## Screening of films that contain oxygen for a target ionisation energy

Among 12 films that contain oxygen, which one reaches an ionisation energy of 4.2 eV within 0.1 eV? r2SCAN calculations in VASP test one candidate at a time.

From earlier calculations, the candidates have the following values of mean nearest-neighbour distance:

```
candidate      crystal structure    film  mean nearest-neighbour distance (Å)
MgZnO2(11-20)                R3m   9.7 Å                                1.923
Li2O(111)           antifluorite   7.9 Å                                1.968
HfMoO5(010)                   Cm   9.6 Å                                1.855
LaCuSO(100)               P4/nmm   7.9 Å                                2.266
BaGeO3(001)           P2_12_12_1  19.3 Å                                1.925
ZrGeO4(010)                 Cmmm   6.7 Å                                1.904
LaSO(110)                   Cmce  13.4 Å                                2.231
LiNbO3(11-20)                R3c  10.3 Å                                1.876
K2O(110)            antifluorite   9.0 Å                                2.656
TaVO5(001)                P2_1/m  12.4 Å                                1.806
ZnO(10-10)              wurtzite  11.2 Å                                1.923
Ba2HfO4(001)              I4/mmm  13.3 Å                                2.269
```

Earlier results for films that contain oxygen show that those with a larger mean nearest-neighbour distance mostly have a lower ionisation energy. This guides the choice among the candidates.

1. The first candidate is MgZnO2(11-20), with an ionisation energy of 5.7 eV.
2. This is too high, so the next candidate has a larger mean nearest-neighbour distance: LaSO(110), at 2.231 Å. It gives 3.7 eV.
3. This is too low, so the next candidate has a smaller mean nearest-neighbour distance: Li2O(111), at 1.968 Å. It gives 4.1 eV.

This is the crystal that was looked for, and the search stops here.